Using the unnamed code with r2SCAN, the band gap was computed candidate by candidate to find which of 8 crystals of space group Imm2 comes to 2.0 eV within 0.1 eV. For each candidate, the known mean atomic mass is given in the following table.

```
candidate     mean atomic mass (u)
HfWMoN3                      83.38
AlIn2As3                     80.23
TaWMo2Si4Ge4                 79.96
Ge3Sn3N8                     49.01
Si3Sn3N8                     39.46
AlIn2P3                      58.26
W7MoN8                       93.43
AlIn2Sb3                    103.65
```

Among crystals of space group Imm2, a higher mean atomic mass has mostly gone with a smaller band gap in earlier results, and the choice of candidates follows this trend. The search opens with AlIn2As3, whose band gap comes out at 0.8 eV. Since the value is below the target, the next choice is Ge3Sn3N8, whose mean atomic mass is lower at 49.01 u. The result is 0.9 eV. Since the value falls short, a candidate with a lower mean atomic mass comes next. That is Si3Sn3N8 (39.46 u), which gives 2.0 eV. This matches 2.0 eV within the tolerance, and the search ends with this crystal.